For ZnO (wurtzite) we are looking for the strain along [1-100] under uniaxial stress that gives a uniaxial stress of -0.9 GPa, with a tolerance of 0.2 GPa. The calculations use PBE in SIESTA. The list of possible settings is short: -1.6, -0.8, +0.8 and +1.6 %. Nothing outside that list can be run.

At -1.6 %, our first calculation comes out at -1.5 GPa. Here the physics tells us where to go: more stretching needs more tensile stress. Our value is too low, so we step to +0.8 % and get 1.1 GPa. The linear estimate from the last two runs is about -1.05 %. We take -0.8 %, the nearest setting we have, which gives -0.9 GPa. That is within the tolerance of the target, so the search ends here.